Exercise: at which pressure does the volume per atom of Sr2TiO4 (I4/mmm) reach 12.695 Å³, within 0.070 Å³? We answer this with calculations using rigid-ion Morse in LAMMPS 22 Jul 2025. Only the following settings can be computed: 0, 5, 10 and 15 GPa.

First, a run at 0 GPa. This gives 13.840 Å³. The value so far is too high. We know that pressure lowers the volume per atom. So the next setting is 5 GPa, on the side this points to. It gives 13.320 Å³.

A linear estimate from the last two runs gives about 11.0 GPa. The nearest available setting is 10 GPa. There we get 12.900 Å³. The direction was right. The step was too small. A run at 15 GPa gives 12.547 Å³. Compare the neighbouring settings 10 GPa and 15 GPa. One result lies above 12.695 Å³ and one below. Neither is within the tolerance, so no setting fits. The nearer result belongs to 15 GPa: 12.547 Å³. A straight line between them meets the target at about 12.9 GPa.